## Tuning the volume per atom of ZrVSiGe (Pmm2) by biaxial strain in the (001) plane

Task: find the biaxial strain in the (001) plane at which the volume per atom of ZrVSiGe (Pmm2) reaches 16.801 Å³, within 0.020 Å³. Calculations with PBE in VASP answer this. Only the following settings are available for runs: -2.4, -1.2, 0, +1.2 and +2.4 %.

Run 1 is at 0 %: 16.602 Å³. Stretching a crystal usually gives it more volume. As the value is too low, +1.2 % is the next setting to try. It gives 16.730 Å³. The last two runs, joined by a straight line, meet the target at roughly +1.9 %. The next run is at +2.4 %: 16.849 Å³. Look at +1.2 % and +2.4 %. No other setting lies between them. The target of 16.801 Å³ falls between their results. But both results miss the tolerance. So the search ends with +2.4 % as the closest, at 16.849 Å³. Drawing a straight line between the two results gives about +1.9 %.

The following table summarizes each run in the sequence in which it was carried out.

| strain (%) | volume per atom (Å³) |
|---|---|
| 0 | 16.602 |
| 1.2 | 16.730 |
| 2.4 | 16.849 |